The aim is to find, among 14 crystals of three elements, one whose effective hole mass comes to 1.800 mₑ, within 0.070 mₑ. I ran r2SCAN+D3(BJ)-ATM in the unnamed code for one candidate at a time.

Earlier calculations give the band gap for all candidates. I list them below.

```
candidate  structure  band gap (eV)
In4SbP3        P-43m          0.380
TiSiO4       P-42_1m          2.035
AsPO4           Cmcm          1.628
LiScO2      P6_3/mmc          4.381
Mg4Zn3O7        C2/m          3.012
MgCdO2         I-42d          1.688
MoTeSe          Pnma          1.015
MgGeN2         I-42d          3.240
NbAlO4          Pbcn          3.217
LiNbS3           R3c          1.034
In5BN6          P31m          0.445
Al2InSb3          Cm          1.186
YTaO4           P2_1          3.605
MgZnSe2       Pmc2_1          2.555
```

In my earlier results for crystals of three elements, those with a larger band gap mostly also have a larger effective hole mass. I used this to guide the choice, but only within crystals of three elements.

For the first candidate, In4SbP3, I obtained 0.101 mₑ.

Too low. I picked YTaO4 next, with a larger band gap of 3.605 eV, and obtained 1.855 mₑ.

That matches the target of 1.800 mₑ within the tolerance, which makes this crystal the one sought. The search took two runs.